We search 14 crystals of three elements for one with a minimum direct gap of 4.8 eV, within 0.1 eV. One candidate at a time is calculated with r2SCAN+D4 in VASP. Each candidate's formation energy is known from earlier calculations. The values are:

```
candidate,formation energy (eV/atom)
CdH2O2 (P3m1),-0.9858
Ga4Se3S (P3m1),-0.7056
MgZn3S4 (P3m1),-1.1861
MgCdO2 (P3m1),-2.0452
GaInS2 (P6_3mc),-0.7441
AgBO2 (I-42d),-1.6176
Al4SbAs3 (Amm2),-0.4811
Mg3H4O5 (P-3m1),-2.1090
ZnIn2S4 (R3m),-0.8136
InSbSe3 (R3m),-0.4772
Al2TeSe (P6_3mc),-0.5957
LiBiO2 (P4mm),-1.5949
Sb2Te2Se (R-3m),-0.2001
NaHO (P2_1/m),-1.4791
```

For crystals of three elements, earlier results give a useful rule: when the formation energy is higher, the minimum direct gap is mostly smaller. The choice below follows this rule.

We start with GaInS2, which gives 1.5 eV. The result is below the target. The next choice is a crystal with a lower formation energy: Mg3H4O5, at −2.1090 eV/atom. It gives 4.8 eV. This matches the target of 4.8 eV within the tolerance, so this crystal is the one we are looking for.